Share of Ge replaced by Si required for a target lattice parameter a of MgGeN2 (Pna2_1)

Target: a lattice parameter a of 5.434 Å for MgGeN2 (Pna2_1), within 0.010 Å, set by share of Ge replaced by Si. Runs use PBE in VASP. Settings other than 0, 25, 50, 75 and 100 % are not available.

Starting at 0 % gives 5.549 Å. Since the first run, at an extreme setting, came out too high, only the settings on one side remain. Setting 50 % follows and gives 5.429 Å. The result is within the tolerance, so the search stops here, after two runs.